### Finding the pressure that gives AlB2N3 (Cm) a target effective electron mass

This entry searches for the pressure at which AlB2N3 (Cm) has an effective electron mass of 1.08 mₑ, within 0.01 mₑ. All runs use GLLB-SC in GPAW 26.7.0. The calculations use structures relaxed beforehand with r2SCAN+rVV10. Runs are available only at 0, 1.5, 3 and 4.5 GPa.

At 1.5 GPa, the first run gives 1.03 mₑ.

This is below the target. To find the direction, a second run is made at 0 GPa. It gives 1.08 mₑ.

That is close enough to 1.08 mₑ. Search done after two runs.